Dependence of the mean nearest-neighbour distance of Ni3Cu3Sn2 (R-3m) on pressure

Target: mean nearest-neighbour distance of Ni3Cu3Sn2 (R-3m) equal to 2.564 Å (tolerance 0.002 Å). Varied: pressure. Method: PBE, the unnamed code. Calculations are available only at 0, 2.5, 5, 7.5 and 10 GPa.

At 0 GPa, the first calculation yields 2.590 Å. 5 GPa is chosen next. The value so far is too high, and pressure usually brings the atoms closer together. The run with 5 GPa gives 2.564 Å. This is within the tolerance, and the search ends.